It was to be found at which biaxial strain in its plane the work function of V3GeSe8 (single layer) comes to 5.537 eV, within 0.010 eV. For this, calculations were run with PBE in GPAW. Runs can only be carried out at the following settings: 0, +1.2, +2.4 and +4.8 %.

A first run was made at 0 % and gave 5.249 eV. Since the first run already used an extreme setting and its value came out too low, the search could only continue in one direction. The next run was made at +1.2 %, which gave 5.323 eV.

A straight line through the last two runs reaches the target at about +4.7 %. The nearest available setting, +4.8 %, was run next and gave 5.532 eV. The target of 5.537 eV is met within the tolerance, so no further runs were needed.

The runs referred to above are summarised in the following table, in the order in which they were performed.

| strain (%) | work function (eV) |
|---|---|
| 0 | 5.249 |
| 1.2 | 5.323 |
| 4.8 | 5.532 |